Which of 17 crystals of three elements has a Debye temperature of 441 K, within 20 K? The Debye temperature is calculated one candidate at a time with r2SCAN in the unnamed code. The volume per atom of each candidate is known from earlier calculations:

```
candidate         structure  volume per atom (Å³)
Zn3TeS2                P3m1                  22.4
Cs3RbF4               Pm-3m                  26.1
ScNbB4               P6/mmm                   9.5
In3SbP2               I-4m2                  28.7
AlGaO3     cubic perovskite                   9.5
Zn2SnO4              spinel                  11.5
ZnNiSn2               P-3m1                  19.0
ZnTe2O5                Pbcn                  14.7
TiCuAg                 P3m1                  15.4
AgRhRu2                P3m1                  14.5
HfCdO3                  R3c                  12.8
HgCdTe2               P-4m2                  35.4
LaWO4                  Cmmm                  14.4
TaMoN                   R3m                  12.7
TiNiGe         half-Heusler                  14.8
GaIn5As6               P31m                  27.4
NbAl6W                 Cmmm                  15.3
```

Among crystals of three elements, earlier results link a larger volume per atom to a lower Debye temperature in most cases. We use this to choose.

In3SbP2 is calculated first. The Debye temperature is 258 K. The result falls short of the target. We move to Zn3TeS2, with a smaller volume per atom of 22.4 Å³, and get 300 K. This is too low. A crystal with a smaller volume per atom is next: ZnNiSn2, with 19.0 Å³. It gives 280 K. This goes against the rule of thumb: ZnNiSn2 moved the value away from the target. So the volume per atom alone does not decide it. We continue. To bring the value up, a crystal with a smaller volume per atom is chosen. This is HfCdO3 (12.8 Å³), which gives 430 K. This is the crystal sought. The search ends after four runs.